Here is a search problem. For Co2NiS4 (spinel), at which biaxial strain in the (001) plane does the density come to 5.103 g/cm³ within 0.009 g/cm³? The runs use PET-MAD-S 1.6 in UPET 0.3.1. Only the settings -3, -2, -1 and 0 % are open to us, so we work with these.

Our first try is at -3 %, and it comes out at 5.224 g/cm³. So far the result is too high. Here it helps that stretching a crystal usually lowers its density. Following that, we move to -1 %, which gives 5.099 g/cm³. We are within the tolerance now, and the search stops.